Task: find the share of Pd replaced by Li that gave Pd2Pt3 (R-3m) a lattice parameter b of 2.7899 Å, to within 0.0030 Å. The calculations were done with PET-OMat-S in UPET. The available settings were 0, 25, 50, 75 and 100 %, and no calculations were made between or beyond them.

We began at 100 % and obtained 2.7310 Å. With the first run at the end of the available range and its result too low, every remaining candidate lay on one side. We took 75 % next and obtained 2.7368 Å. Moving the right way but not far enough, we took a further step to 50 %. It gave 2.7521 Å. The result had moved towards the target without reaching it, so 0 % was tried next, with 2.7905 Å as the result. With the result inside the tolerance around the target of 2.7899 Å, the search finished after four runs. An interpolation between the runs placed the exact value of 2.7899 Å at about 0.8 %.

The runs, in the order in which they were made, were as follows.

| share replaced (%) | b (Å) |
|---|---|
| 100 | 2.7310 |
| 75 | 2.7368 |
| 50 | 2.7521 |
| 0 | 2.7905 |